Here the task is to find, among 10 crystals of two elements, a crystal whose density is 6.76 g/cm³, with a tolerance of 0.20 g/cm³. Each candidate is calculated separately with AM05, running SIESTA. I already know the mean atomic mass of all candidates. Here it is:

```
candidate           mean atomic mass (u)
LaSe (rock salt)                     109
YSn3 (Cu3Au type)                    111
SiGe (Imm2)                           50
TiSi (Pnma)                           38
AlSb (Pa-3)                           74
CaPb3 (Cu3Au type)                   165
Ba2N (R-3m)                           96
InN (rock salt)                       64
AsP4 (I4/mmm)                         40
Cu3Pt (Cu3Au type)                    96
```

Earlier results for crystals of two elements show that those with a higher mean atomic mass mostly have a higher density. I use this to guide my choice.

I start with AlSb, whose density comes out at 4.60 g/cm³. That is too low, so I turn to a crystal with a higher mean atomic mass: LaSe, at 109 u. It gives 6.50 g/cm³. From a linear estimate based on the last two results, the target should lie near a mean atomic mass of 114 u. The closest remaining candidate is YSn3 (111 u). It gives 7.34 g/cm³. After three runs, I have to stop the search here. From the results so far and the rule that guided it, the crystal I want should have a mean atomic mass between 109 u and 111 u, but none of the candidates I have not yet tried falls in that range. The closest I came was LaSe, with 6.50 g/cm³.